## Tuning the density of states near the Fermi level of Ti2TaPdSi4 (Pmmm) through the pressure

For Ti2TaPdSi4 (Pmmm), where does the density of states near the Fermi level hit 0.64 states/eV per atom, to within 0.01 states/eV per atom, as we vary the pressure? We find out with TPSS in VASP. The starting point is a set of structures relaxed with PBEsol, a different method from the one behind these results. Now, runs can be done at 0, 5, 10 and 20 GPa, but not at any other setting.

The first run is at 0 GPa, and it comes out at 0.69 states/eV per atom.

The first run lay at the limit of the available settings, and its value is too high. Of the settings left, 10 GPa is taken next. The result is 0.64 states/eV per atom.

So we have hit the target of 0.64 states/eV per atom within the tolerance, and it took two runs in total.